We search among 10 films that contain lanthanum for a crystal with a density of states near the Fermi level of 0.36 states/eV per atom, within 0.02 states/eV per atom. We calculate the density of states near the Fermi level for one candidate at a time with PBE in SIESTA 5.4.2.

Earlier calculations give the following values of mean nearest-neighbour distance for the candidates.

| candidate | crystal structure | film | mean nearest-neighbour distance (Å) |
|---|---|---|---|
| LaAu(110) | – | 10 Å, La at the surface | 3.130 |
| LaTiSi2(110) | Pmn2_1 | 10.1 Å | 2.604 |
| LaIrSi3(100) | I4mm | 8.6 Å | 2.543 |
| La3Y(0001) | – | 9 Å, La at the surface | 3.656 |
| LaScAu2(110) | – | 10 Å, Sc at the surface | 2.933 |
| LaPd2Ge2(100) | I4/mmm | 4.4 Å | 2.613 |
| LaYNi4Si4(100) | – | 8 Å, Y at the surface | 2.407 |
| LaC2(110) | I4/mmm | 11.0 Å | 1.766 |
| LaGa2(11-20) | P6/mmm | 10.7 Å | 2.810 |
| LaYAu2(110) | – | 10 Å, Y at the surface | 3.042 |

Among films that contain lanthanum, earlier results indicate that the mean nearest-neighbour distance and the density of states near the Fermi level mostly rise together, with a larger mean nearest-neighbour distance pointing to a higher density of states near the Fermi level. This guides the search. The search begins with LaAu(110), which yields 0.94 states/eV per atom. The value exceeds the target. We therefore choose LaTiSi2(110), whose mean nearest-neighbour distance is smaller at 2.604 Å, and obtain 0.78 states/eV per atom. The result lies above the target, which points to LaYNi4Si4(100) with its smaller mean nearest-neighbour distance of 2.407 Å. It yields 0.70 states/eV per atom. This is too high, so we turn to a crystal with a smaller mean nearest-neighbour distance: LaC2(110), with a mean nearest-neighbour distance of 1.766 Å, gives 0.37 states/eV per atom. The value matches the target of 0.36 states/eV per atom within the tolerance, so this crystal ends the search after four runs.